The question was at which biaxial strain in the (0001) plane the minimum direct gap of Al4Se3S (P3m1) would come to 2.348 eV, with a tolerance of 0.040 eV. Calculations with HSE06@PBE in GPAW were used to answer it. The crystal structures had been relaxed beforehand with PBE+D3(BJ). Calculations were possible only at -3, -1.5, 0, +1.5 and +3 %, so the search was restricted to these settings.

We started at -1.5 %, which gave 3.131 eV. This came out too high, but one run alone did not show the direction, so a second run followed at -3 %, giving 3.140 eV. The last step went the wrong way, so the next run was made on the other side, at 0 %. It gave 3.058 eV. The change was in the right direction but too small, so we went on to +3 % and obtained 2.322 eV. With this result inside the tolerance, the search was complete after four runs.